The task is to determine the pressure that brings the density of ZnAl2GeO6 (P-6m2) to 4.92 g/cm³ ± 0.01 g/cm³, by calculations with LDA in CP2K 2026.2. Results can be obtained at 0, 1.5, 3 and 4.5 GPa, but not at intermediate settings.

The first run, at 0 GPa, gives 4.77 g/cm³. The current result is too low, and pressure raises the density. This points to 3 GPa as the next setting. The run there gives 4.87 g/cm³. The last two runs, joined by a straight line, meet the target near 4.5 GPa. Of the available settings, 4.5 GPa is closest. It gives 4.92 g/cm³. With the target at 4.92 g/cm³, the result falls within the tolerance. The search therefore stops.